For Ge2TeSe (Cm), the minimum direct gap depends on the biaxial strain in the (010) plane. We look for the setting that gives 0.719 eV, within 0.009 eV, using r2SCAN in VASP. The choice is restricted. Runs are possible at -2, -1, 0, +1 and +2 %, and not at values in between.

Our first run is at 0 %. It yields 0.834 eV. That is too high. One run does not show which way to go, so a second run follows at +2 %. It gives 0.904 eV. The last step went the wrong way. The next run is on the other side, at -1 %, and gives 0.782 eV. From the last two points, a straight line predicts the target at roughly -2.5 %. At -2 %, the nearest available setting, we get 0.725 eV. We are now within the tolerance, and the search is complete.